Finding a crystal with a wanted volume per atom among crystals of space group P3_221

There are 10 crystals of space group P3_221 to choose from, and the one wanted has a volume per atom of 28.6 Å³, to within 0.8 Å³. Its volume per atom is found by calculations with PBE in VASP 6.6.1, done for one candidate after another. Each candidate's mean atomic mass is known in advance and appears in the table below.

| candidate | mean atomic mass (u) |
|---|---|
| Sb | 122 |
| Hg | 201 |
| RbBr | 83 |
| SiC | 20 |
| V | 51 |
| Ge | 73 |
| C | 12 |
| SrMo | 92 |
| LiCl | 21 |
| BaW | 161 |

Earlier results for crystals of space group P3_221 show that those with a higher mean atomic mass mostly also have a larger volume per atom. This was used to guide the choice of candidates. For the first candidate, LiCl, the calculated volume per atom is 20.3 Å³. This is too low, so the next candidate has a higher mean atomic mass: Ge, with 73 u. It gives 23.4 Å³. The last two results give a straight line. The target lies at a mean atomic mass of about 160 u. Of the candidates left, BaW is closest (161 u). It gives 27.6 Å³. A straight line through the two latest results points to a mean atomic mass near 182 u. The remaining candidate closest to this is Hg (201 u). The calculation yields 28.9 Å³. This matches the target of 28.6 Å³ within the tolerance, so the search among the crystals ends here.